Which biaxial strain in the (0001) plane puts the volume per atom of Si2Sn (P3m1) where I want it

Target for Si2Sn (P3m1): a volume per atom of 25.019 Å³, within 0.060 Å³. I change the biaxial strain in the (0001) plane and calculate each setting with PBE in GPAW 26.7.0. I can only run the calculations at -3.6, -2.4, -1.2 and 0 %.

I started at −3.6 % and got 23.811 Å³. Result is too low. From physics, stretching a crystal usually gives it more volume. Next I ran −2.4 %, and it gave 24.130 Å³.

By a straight line through the last two results, the target lies at about +0.9 %. I ran the nearest setting, 0 %, and got 25.039 Å³. Close enough to 25.019 Å³. Search done.